### A crystal with a chosen ionisation energy among films with (11-20) faces

Target: an ionisation energy of 4.43 eV, within 0.09 eV. The candidates are 9 films with (11-20) faces. Their ionisation energy is calculated one by one with PW91 in Quantum ESPRESSO. All structures had first been relaxed with PBEsol. For each candidate, the band gap is known from previous calculations. The table collects these values.

| candidate | crystal structure | film | band gap (eV) |
|---|---|---|---|
| Pb2SeS(11-20) | R-3m | 8.5 Å | 1.19 |
| CaZn2SbAs(11-20) | P3m1 | 8.5 Å | 0.76 |
| GaAlN2(11-20) | – | 8 Å, Al at the surface | 2.18 |
| Al3Ga5In2N10(11-20) | – | 8 Å, In at the surface | 1.46 |
| InN(11-20) | wurtzite | 3.5 Å | 1.12 |
| LaAlO3(11-20) | R-3c | 10.7 Å | 3.83 |
| MgZn2S3(11-20) | P3m1 | 7.7 Å | 2.74 |
| BeO(11-20) | wurtzite | 8.1 Å | 6.00 |
| Y2Al3Ga5N10(11-20) | – | 8 Å, Y at the surface | 1.74 |

Earlier results cover films with (11-20) faces. In them, a higher ionisation energy usually accompanies a larger band gap. That trend guides which candidate comes next.

MgZn2S3(11-20) is calculated first. Its ionisation energy is 6.18 eV.

Too high. The next pick is CaZn2SbAs(11-20), whose band gap is smaller, at 0.76 eV. The result is 4.11 eV.

A straight line through the last two results puts the target at a band gap of about 1.07 eV. Of the remaining candidates, InN(11-20) comes nearest, at 1.12 eV. It gives 5.55 eV.

In total, three runs were made. None produced the wanted crystal. Judging by the results and the guiding rule, the band gap sought lies between 0.76 eV and 1.12 eV. No remaining candidate has a band gap in that span. The closest value, 4.11 eV, belongs to CaZn2SbAs(11-20).